### Finding the pressure that gives InBSb2 (R3m) the wanted density of states near the Fermi level

At which pressure does the density of states near the Fermi level of InBSb2 (R3m) reach 0.254 states/eV per atom, within 0.004 states/eV per atom? We answered this with calculations using AM05 in VASP 6.6.1. Calculations are available only at 0, 1.5, 3 and 4.5 GPa, so the answer is limited to these settings.

The search began at 0 GPa, where the value is 0.220 states/eV per atom.

With the first run at an extreme setting giving too low a value, there was only one way to go, and 3 GPa was run next, giving 0.255 states/eV per atom.

This is within the tolerance, which ends the search after two runs.

To reach exactly 0.254 states/eV per atom, the interpolated setting would be about 2.91 GPa.